We ask which of 14 crystals that contain niobium has a shear modulus of 99 GPa, within 5 GPa. We compute the shear modulus for one candidate at a time with PET-OMat-S in UPET.

For each candidate, the formation energy is known from previous calculations. These values are shown below.

\begin{tabular}{lrr}
\hline
candidate & structure & formation energy (eV/atom) \\
\hline
NbVW2Si5 & Cm & -0.2589 \\
Ti4NbN5 & Immm & -1.6080 \\
TaNb2WMo & Amm2 & -0.0811 \\
ZrHfNbN3 & I4mm & -1.5487 \\
NbAl3Mo4 & P4/mmm & -0.0436 \\
TaNbMoP3 & Amm2 & -0.8445 \\
TaNb2PdSi4 & Pm & -0.3773 \\
NbSi3N4 & Pm-3m & 0.1727 \\
NbMnB & P-62m & -0.5705 \\
TaNb5As3P3 & Cm & -0.8058 \\
NbSi2 & P6\_422 & -0.5377 \\
TaNb7N8 & P-6m2 & -1.0792 \\
Mg2NbAlS6 & R3 & -1.0655 \\
NbCr2Ga & Ama2 & 0.0156 \\
\hline
\end{tabular}

In earlier results for crystals that contain niobium, a higher formation energy usually accompanies a lower shear modulus. Candidates are chosen with this in mind.

The first candidate is TaNb2PdSi4. Its shear modulus comes out as 52 GPa. The result is too low. We therefore pick a crystal with a lower formation energy: TaNbMoP3, at -0.8445 eV/atom. It gives 122 GPa. By a linear estimate, the target corresponds to a formation energy of about -0.6910 eV/atom. TaNb5As3P3, at -0.8058 eV/atom, is the nearest remaining choice. It yields 97 GPa. It matches 99 GPa within the tolerance. The search ends after three runs.